A value of the biaxial strain in the (100) plane is looked for at which the mean nearest-neighbour distance of TaW (Cmmm) lies within 0.0010 Å of 2.7580 Å. The calculations are done in CP2K with PBE. Runs are restricted to a fixed set of settings, namely -3.6, -2.4, -1.2 and 0 %.

A value of 2.7877 Å is found in the first run, which is made at 0 %. The result obtained so far is too high. This can be corrected by using the fact that stretching a crystal usually moves its atoms apart. On that basis -1.2 % is chosen, giving 2.7774 Å. If a straight line is drawn through the last two results, the target is reached at about -3.5 %. The run is made at the nearest available setting, -3.6 %, and gives 2.7578 Å. The target is therefore met within the tolerance, and the search ends here after three runs.

The runs are collected in the following table in the order in which they were carried out.

| strain (%) | mean nearest-neighbour distance (Å) |
|---|---|
| 0 | 2.7877 |
| -1.2 | 2.7774 |
| -3.6 | 2.7578 |